The aim here is to find the strain along [0001] under uniaxial stress at which NiTeSe (P3m1) has a volume per atom of 19.584 Å³ to within 0.020 Å³. We address this with PBEsol in VASP. Runs are available at -1, 0, +1 and +2 % and at no other settings.

Beginning at 0 %, we find 19.338 Å³. The value so far is too low. Since stretching a crystal usually gives it more volume, the next run moved to +2 %, which gave 19.578 Å³. This meets the target of 19.584 Å³ within the tolerance, which concludes the search.